## Looking among point defects in crystals that contain fluorine for one with the wanted maximum gap near the Fermi level

Using PBE in VASP, the maximum gap near the Fermi level of 16 point defects in crystals that contain fluorine is calculated one at a time until one comes to 7.519 eV, within 0.300 eV. Here is the distance to the site's neighbours of each candidate, as known from earlier calculations:

| candidate | crystal structure | defect | mean distance to neighbours (Å) |
|---|---|---|---|
| CaMgF4 | I4_1md | Au-doped, cell of 24 atoms | 2.299 |
| Sc2H3F3 | R32 | Cl-doped, cell of 32 atoms | 2.486 |
| KYF4 | R-3m | Na-doped, cell of 24 atoms | 2.486 |
| KLi2AgF4 | I-4 | Mg-doped, cell of 32 atoms | 1.961 |
| CsKF2 | P4/mmm | Tl-doped, cell of 32 atoms | 2.810 |
| KAuF4 | I4/mcm | Cl-doped, cell of 24 atoms | 2.244 |
| ScF3 | ReO3 type | Mn-doped, cell of 32 atoms | 1.971 |
| MnF2 | P4_2/mnm | Cr-doped, cell of 24 atoms | 2.145 |
| CaF2 | I4/mmm | Sc-doped, +1% biaxial strain in the (001) plane, cell of 24 atoms | 2.352 |
| Mg3ZnF8 | Pmmm | Ag-doped, cell of 36 atoms | 2.212 |
| ZnF2 | rutile | Cu-doped, cell of 24 atoms | 2.074 |
| MgSbF5 | P2_1/c | Fe-doped, cell of 28 atoms | 2.102 |
| LuF3 | P-3m1 | Ba-doped, cell of 36 atoms | 2.564 |
| MgZnF4 | Cmmm | Al-doped, cell of 24 atoms | 1.865 |
| CsCdF3 | R-3m | Ba-doped, +3% biaxial strain in the (111) plane, cell of 40 atoms | 3.024 |
| InHF2 | P4/mmm | 6.25% O | 2.148 |

Earlier results for point defects in crystals that contain fluorine show that those with a larger distance to the site's neighbours mostly have a larger maximum gap near the Fermi level, so I used that to guide the choice. The first candidate was Na-doped KYF4, with a maximum gap near the Fermi level of 7.031 eV. That is too low, so the next candidate has a larger distance to the site's neighbours: Ba-doped LuF3, with 2.564 Å. It gave 7.319 eV. That matches the target of 7.519 eV within the tolerance, so this is the crystal I was looking for. It took two runs to find it.